At which share of Te replaced by S does the lattice parameter c of CuPtTe2 (P4/mmm) reach 5.1846 Å, within 0.0100 Å? We answer this with r2SCAN calculations in the unnamed plane-wave code. The calculations can be set up for the following settings and no others: 0, 25, 50, 75 and 100 %.

We start at 75 % and obtain 5.1489 Å.
Since the value is too low and the direction is unknown, we try 100 %. This gives 4.9334 Å.
The wrong direction was taken. On the other side, at 50 %, the result is 5.2135 Å.
Both neighbouring settings, 50 % and 75 %, miss the tolerance, although the target of 5.1846 Å lies between their results. The search therefore reports 50 % as the closest, with 5.2135 Å. Interpolating linearly between the two results gives an estimate of about 61 %.